Looking for the pressure that gives NbW (CsCl type) a mean nearest-neighbour distance of 2.7396 Å (within 0.0030 Å). Using LDA in GPAW 26.7.0. We can compute at 0, 4, 8 and 16 GPa and at no other settings.

At 8 GPa the value is 2.7276 Å.

Value too low at this point. Pressure usually brings the atoms closer together, so we try 4 GPa next. The run gives 2.7404 Å.

The result is within the tolerance. The search is finished after two runs.

Interpolating between runs, exactly 2.7396 Å would come at about 4.25 GPa.